The elastic constant C11 of MgAgSb (half-Heusler) as a function of pressure

At what pressure is the elastic constant C11 of MgAgSb (half-Heusler) equal to 86 GPa, within 2 GPa? We settle this with PET-OMAD-S calculations in UPET 0.3.1. Keep in mind that the runs are limited to 0, 1.5, 3 and 6 GPa.

A first run at 0 GPa comes out at 69 GPa. We started at the edge of the range and landed too low. From here the search can only go one way, so we try 3 GPa. This gives 87 GPa. That meets the target: at 3 GPa, the value is 87 GPa, after two runs in total. For exactly 86 GPa, interpolation between the runs gives about 2.83 GPa.